Our target is a minimum direct gap of 2.31 eV for Zn2Al2O5 (P6_3/mmc), within 0.01 eV, and the setting to vary is the pressure. Each run is a PBE calculation in FLEUR MaX-R8.1. Each structure had first been relaxed with PBEsol, a separate method from that used for the calculations themselves. Only certain settings are open to the calculations here, namely 0, 4, 8 and 12 GPa.

The first run, at 0 GPa, gives 2.16 eV. The search began at an extreme setting, and the result came out too low. That leaves settings on one side only. Trying 4 GPa next gives 2.24 eV. On a straight line through the last two points, the target falls at about 7.5 GPa. The closest setting we can use is 8 GPa, and it yields 2.31 eV. This falls within the tolerance of the target, and the search ends after three runs.